## Determination of the strain along [100] under uniaxial stress that sets the uniaxial stress of In6SbP5 (Cm)

Question: at which strain along [100] under uniaxial stress does the uniaxial stress of In6SbP5 (Cm) reach -0.519 GPa, within 0.060 GPa? Calculations with PBEsol in the unnamed plane-wave code are used to answer it. The settings at which a run can be performed are -1, -0.5, +0.5 and +1 %, and no intermediate values are available.

The first run, at -0.5 %, gives -0.280 GPa.

With the result too high, the search turns to the side indicated by physics: more stretching needs more tensile stress. Accordingly, -1 % is run next and returns -0.550 GPa.

This is within the tolerance of the target, and the search stops after two runs.